Calculations with MACE-MPA-0 in MACE 0.3.16 show at which share of Ti replaced by Sn the density of HfTi3O8 (P3m1) comes to 2.35 g/cm³, within 0.03 g/cm³. Only the settings 0, 33.3, 66.7 and 100 % are available for runs.

At 66.7 %, the first run yields 2.84 g/cm³. The value is too high. A single run gives no direction, so we try 33.3 %. The result is 2.61 g/cm³. The value moved the right way but has not reached the target. We continue to 0 %. It yields 2.37 g/cm³. The value falls within the tolerance. The search took three runs in all.

The table shows the full set of runs in their original order.

```
share replaced (%)  density (g/cm³)
66.7                           2.84
33.3                           2.61
0                              2.37
```